Among 13 films that contain sulfur, we look for one with an electron affinity of 3.75 eV within 0.05 eV. PBEsol calculations in GPAW handle one candidate after the other. Each candidate already has a band gap from earlier calculations. The table collects these values.

| candidate | crystal structure | film | band gap (eV) |
|---|---|---|---|
| InBiS3(010) | P2_1/m | 7.7 Å | 1.744 |
| ZrTiS4(010) | P2_1/m | 5.5 Å | 0.491 |
| CdHgS2(10-10) | P6_3mc | 3.6 Å | 1.313 |
| Hg2SeS(11-20) | P3m1 | 8.5 Å | 0.887 |
| GaInSeS(100) | Pmn2_1 | 5.8 Å | 0.612 |
| Ag2S(100) | Cmcm | 7.0 Å | 0.696 |
| Pb3SeS2(110) | I4/mmm | 6.0 Å | 1.329 |
| TiAg4S4(100) | I-42m | 8.8 Å | 0.524 |
| Li2Ga2Se3S(010) | Cm | 5.9 Å | 1.530 |
| ZnCu2GeSe2S2(110) | Pmn2_1 | 10.0 Å | 0.996 |
| ScCuS2(11-20) | P3m1 | 7.4 Å | 1.385 |
| Na3AsS4(001) | I-43m | 14.0 Å | 1.624 |
| Zn2SeS(11-20) | P3m1 | 5.8 Å | 2.542 |

Earlier results for films that contain sulfur show that those with a larger band gap mostly have a smaller electron affinity. This guides the choice among the candidates. The first candidate is Ag2S(100), with an electron affinity of 4.32 eV. Too high, so we choose CdHgS2(10-10), whose band gap is larger at 1.313 eV. Its result is 4.23 eV. To bring the value down, the next candidate is InBiS3(010), with a larger band gap of 1.744 eV. It gives 3.91 eV. The result exceeds the target. We pick Zn2SeS(11-20), with a larger band gap of 2.542 eV, and obtain 3.53 eV. The results so far and the search rule suggest that the wanted crystal should have a band gap between 1.744 eV and 2.542 eV. No untried candidate falls in this range, so the search stops here. Across four runs, the closest value is 3.91 eV, for InBiS3(010).